## Matching a required minimum direct gap within crystals of space group F-43m

This entry records a search among 9 crystals of space group F-43m for one with a minimum direct gap of 2.620 eV, within 0.090 eV. Candidates are calculated one after another with r2SCAN+rVV10, using VASP. All structures used here had previously been relaxed with PBEsol. The mean atomic mass of each candidate is already known and is listed below.

| candidate | mean atomic mass (u) |
|---|---|
| ZnIn4CdO8 | 54.65 |
| ZnAl4CdO8 | 29.55 |
| MgGa4CdO8 | 38.83 |
| MgIn4CdO8 | 51.71 |
| ZnGa4CdO8 | 41.76 |
| BaSrHfTiO6 | 54.73 |
| MgSc4CdO8 | 31.75 |
| CaLiNbPbO6 | 44.31 |
| MgAl4CdO8 | 26.62 |

For crystals of space group F-43m, previous results suggest that the minimum direct gap is mostly smaller when the mean atomic mass is higher, and the candidates are chosen with this in mind.

ZnIn4CdO8 is tried first and gives 1.695 eV.

As the result is too low, the search moves to a lower mean atomic mass, choosing CaLiNbPbO6 (44.31 u). This gives 2.572 eV.

With this result the crystal sought has been found, and the search ends.